r2SCAN calculations in the unnamed code are used to find the biaxial strain in the (100) plane at which TiO2 (I4_1/amd) has a volume per atom of 11.210 Å³, to within 0.030 Å³. The available settings are -1.5, 0, +1.5 and +3 %, and no runs can be made at other values.

The first run, at 0 %, gives 11.398 Å³. The value so far is too high. Since stretching a crystal usually gives it more volume, the next setting is -1.5 %, which gives 11.200 Å³. This meets the target within the tolerance, and no further runs are needed. Exactly 11.210 Å³ corresponds to about -1.42 %, by interpolation.